This section determines the pressure for which the volume per atom of Ag2Ge2O3 (R-3m) is 14.2 Å³ within 0.1 Å³. All runs use PET-OMAD-S in UPET 0.3.1. Runs are available at 0, 1.5, 3, 4.5 and 6 GPa and at no intermediate or further settings.

The first calculation is done at 1.5 GPa and gives 13.9 Å³. Because pressure lowers the volume per atom, a value that is too low indicates which side to search. The next setting was 0 GPa, and the result was 14.2 Å³. This is sufficiently close to the target of 14.2 Å³, so the search ends after two runs.